One of 8 films that contain tellurium is to be identified whose ionisation energy comes to 5.23 eV, within 0.03 eV. The candidates are calculated in turn with RPBE in VASP. All calculations use structures relaxed beforehand with PBE. The following table lists the candidates together with their band gap, taken from earlier calculations.

```
candidate	crystal structure	film	band gap (eV)
Pb2TeSe(11-20)	R-3m	9.0 Å	1.108
PbTe(001)	rock salt	16.4 Å	0.963
Ge2BiSbTe5(010)	Cm	12.3 Å	0.706
ZnCdHgTe3(010)	–	9 Å, Te at the surface	1.130
Na2Bi2TeS3(010)	Cm	10.4 Å	1.013
GeTe(11-20)	R3m	8.4 Å	0.705
Zn2Cd2Hg2Te3Se3(010)	–	9 Å, Se at the surface	0.886
Cd2TeSe(11-20)	P3m1	4.5 Å	2.200
```

The selection relies on a trend found earlier for films that contain tellurium: a larger band gap mostly accompanies a higher ionisation energy.

For Cd2TeSe(11-20), the first candidate, the calculation gives 5.64 eV. Too high a result calls for a smaller band gap. The candidate Pb2TeSe(11-20), at 1.108 eV, gives 4.71 eV. Too low a result calls for a larger band gap. The candidate ZnCdHgTe3(010), at 1.130 eV, gives 5.06 eV. For the target of 5.23 eV, the required band gap lies between 1.130 eV and 2.200 eV, as follows from the results collected and the rule applied in the search. No untried candidate has a band gap within these bounds, so the search closes with no match. The closest result was that of ZnCdHgTe3(010), 5.06 eV.